### Choosing among crystals of two elements by their densities

Among 15 crystals of two elements, we look for one with a density within 0.50 g/cm³ of 2.66 g/cm³. Calculations with PET-MAD-S 1.6 in UPET 0.3.1 are run for one candidate at a time. We already know the mean atomic mass of each candidate. The values are these:

```
candidate    structure  mean atomic mass (u)
Zr2Ti3              Cm                  65.2
AuPt            P4/mmm                 196.0
Mg3Al4            C2/m                  25.8
Si7C              P3m1                  26.1
In2Cu             C2/m                  97.7
In2Ag3            R-3m                 110.7
GeSn         rock salt                  95.7
ScN        zinc blende                  29.5
LiAg3       Cu3Au type                  82.6
InAu2         P6_3/mmc                 169.6
V3Sn             Pm-3n                  67.9
VS2             rutile                  38.4
CuF2            P2_1/c                  33.8
NbCu5           P6_322                  68.4
AgBr       zinc blende                  93.9
```

Among crystals of two elements, a higher mean atomic mass mostly goes with a higher density, according to earlier results. We use this to choose the next candidate.

Our first choice is V3Sn, and its density is 7.53 g/cm³. Too high. A lower mean atomic mass should help, so the next candidate is Mg3Al4, with a mean atomic mass of 25.8 u. It gives 2.33 g/cm³. Its value matches the target of 2.66 g/cm³ within the tolerance, and the search stops after two runs.